## Setting the in-plane stress of TaWMoN3 (R3) by biaxial strain in the (0001) plane

We looked for the biaxial strain in the (0001) plane that brings the in-plane stress of TaWMoN3 (R3) to -8.6 GPa (tolerance 0.8 GPa), calculating with PET-MAD-S 1.6 in UPET. The settings open to us are limited to -1.5, -0.75, +0.75 and +1.5 %.

A first calculation at +0.75 % yields 4.0 GPa. So far the result is too high, and more stretching needs more tensile stress. That points to -1.5 %, which gives -8.6 GPa. Close enough to -8.6 GPa, so the search is complete.